I need the biaxial strain in the (111) plane at which HfV2O7 (Pa-3) has a minimum direct gap of 2.636 eV, with a tolerance of 0.005 eV. To find it I ran PBEsol calculations in VASP 6.6.1 at several settings. Only the following settings can be run: 0, +0.8, +1.6 and +2.4 %.

At +0.8 % the result is 2.608 eV. This is below the target, but one run alone does not show the trend. The second run, at +1.6 %, gives 2.571 eV. A straight line through the last two runs reaches the target at about +0.19 %. The nearest available setting is 0 %, which gives 2.635 eV. The result is within tolerance of the target, so no further runs are needed. Total: three runs.